Matching the volume per atom to a target across crystals that contain tellurium

Task: among 9 crystals that contain tellurium, find one with a volume per atom of 32.850 Å³ ± 0.400 Å³. Each candidate is calculated separately with r2SCAN in VASP 6.6.1. The table gives the known mean atomic mass of every candidate.

| candidate | structure | mean atomic mass (u) |
|---|---|---|
| Li6SbPTe8 | Amm2 | 75.95 |
| In2Ag2Te3S | C2 | 107.53 |
| NbTeS | R3m | 84.19 |
| NaAuTe4 | P2/c | 121.73 |
| Cd5Te3Se2 | I-4m2 | 110.28 |
| Pb2TeO5 | C2/m | 77.75 |
| Zn5Te2Se3 | Imm2 | 81.90 |
| Sn3PbTe4 | Pm-3m | 134.22 |
| GeSnTeSe | P4mm | 99.48 |

Earlier results for crystals that contain tellurium show that those with a higher mean atomic mass mostly have a larger volume per atom. This guides the choice of candidates.

1. The calculation for GeSnTeSe, the first candidate, yields 28.102 Å³.
2. The value falls short of the target, so the next candidate has a higher mean atomic mass. NaAuTe4, at 121.73 u, gives 33.469 Å³.
3. The value exceeds the target, so the next candidate has a lower mean atomic mass. Cd5Te3Se2, at 110.28 u, gives 32.623 Å³.

This crystal is the one sought, and the search ends here.